Runs at different values of the biaxial strain in the (001) plane were performed with r2SCAN in the unnamed code in order to bring the minimum direct gap of Na6WSnO8 (P2) to 2.945 eV, within 0.009 eV. The crystal structures were relaxed beforehand with PBEsol. Runs are possible at -1.2, 0, +1.2 and +2.4 % only, and no other settings were considered.

A first run at 0 % gives 3.070 eV.
The result exceeds the target. The direction of change cannot be inferred from one run alone, so a second run is made at +2.4 %. It gives 2.942 eV.
This result meets the target within the tolerance. The search was accordingly concluded, two runs having been made in all.
Interpolating between the results, a value of exactly 2.945 eV corresponds to a setting of approximately +2.34 %.